**Effect of pressure on the lattice parameter c of C5F4 (P2_1/c), with a target value in view**

Using rVV10 in the unnamed code, I look for the pressure at which C5F4 (P2_1/c) reaches a lattice parameter c of 8.260 Å, within 0.020 Å. Available settings: 0, 0.5, 1 and 1.5 GPa. Calculations at other settings are not possible.

Starting at 0 GPa, I get 8.726 Å.
Result so far: too high. It is known that pressure usually shortens the lattice parameters, which points to 1 GPa. That run gives 8.390 Å.
Fitting a straight line to the last two runs, I expect the target near 1.39 GPa. The run at 1.5 GPa, the nearest option, gives 8.260 Å.
The value is close enough to 8.260 Å, so I end the search after three runs.